The change in volume per atom of point defects in crystals that contain oxygen and how to select by it

Consider 12 point defects in crystals that contain oxygen. Using PBEsol in the unnamed code, we calculate the change in volume per atom candidate by candidate until one reaches −4.85 % within 0.10 %. From earlier calculations we have the distance to the site's neighbours for each candidate. These values are shown below.

```
candidate     crystal structure                      defect  mean distance to neighbours (Å)
ZnAlGaO4                   Imma  Au-doped, cell of 28 atoms                           2.1209
Sr3Ti2O7                 I4/mmm  In-doped, cell of 48 atoms                           2.0924
ZrHfO4                    P-4m2                      25% Bi                           2.2099
LuCu2O4                  I4_1/a  Zn-doped, cell of 28 atoms                           1.9885
CaO                   rock salt  Ge-doped, cell of 54 atoms                           2.6367
WO3                      P4/nmm  Se-doped, cell of 32 atoms                           1.7611
TaNbAl2N4O2                  P1   C-doped, cell of 30 atoms                           2.0223
Sr2ZnCu2S2O2             I4/mmm                      25% Cl                           2.9086
ZnAl2O4                  spinel  Co-doped, cell of 28 atoms                           1.9452
GeO2                     rutile                    12.5% Se                           1.9970
AlAgO2                     R-3m  Zn-doped, cell of 28 atoms                           2.0620
Ga2O3                      C2/m   F-doped, cell of 30 atoms                           2.0982
```

Among point defects in crystals that contain oxygen, earlier results show that a larger distance to the site's neighbours mostly goes with a larger change in volume per atom. This trend helps us decide which candidate to try next. We start with Co-doped ZnAl2O4, for which the calculation gives −0.03 %. Since the result is too high, we choose Se-doped WO3, whose distance to the site's neighbours of 1.7611 Å is smaller. The calculation gives −4.92 %. With this result the search ends, since the crystal matches the target of −4.85 %.